Finding the thickness of a film with (111) faces that gives Rb2WCl6 (Fm-3m) the wanted mean nearest-neighbour distance

I want to find the thickness of a film with (111) faces at which Rb2WCl6 (Fm-3m) has a mean nearest-neighbour distance of 2.5955 Å, to within 0.0010 Å. The runs use PBEsol in GPAW 26.7.0. For reference, the settings that can be run are 5.7, 11.4, 17 and 22.7 Å. Values in between cannot be computed directly.

The run at 22.7 Å comes out at 2.6016 Å. The value from the first run, taken at an end of the range, was too high. The settings left to try all lie on the same side of it. Of these, 17 Å is next, with a result of 2.5996 Å. That moved toward the target without reaching it. Going further, to 11.4 Å, gives 2.5953 Å. This meets the target of 2.5955 Å within the tolerance, which ends the search.